# Searching among crystals of space group P-6m2 for a crystal with a chosen density

Among 8 crystals of space group P-6m2, the aim is to find a crystal with a density of 14.14 g/cm³, within 0.30 g/cm³. Each candidate is calculated in turn, using PET-MAD-S 1.6 in UPET 0.3.1. The table below gives the mean atomic mass of each candidate, which is available before the search begins.

```
candidate  mean atomic mass (u)
ZrHfN2                    74.43
HfRuWC                   118.85
TiAl2Ag                   52.43
NbCu6Mo                   71.27
Al2Ga2Cu7                 58.02
AlW6SiC4                 100.51
KSr2AsBr2                 74.84
TiNb3N4                   47.83
```

Earlier results for crystals of space group P-6m2 indicate that a higher mean atomic mass mostly goes with a higher density, and the workflow uses this to choose among the candidates.

The first candidate is TiNb3N4, whose density comes out as 7.47 g/cm³. This is too low, so the next candidate should have a higher mean atomic mass. The choice is AlW6SiC4, whose mean atomic mass is 100.51 u, and it gives 13.77 g/cm³. With the last result too low, HfRuWC is chosen next for its higher mean atomic mass of 118.85 u. Its calculation gives 14.33 g/cm³. The result matches the target of 14.14 g/cm³ within the tolerance, so the search stops with this crystal.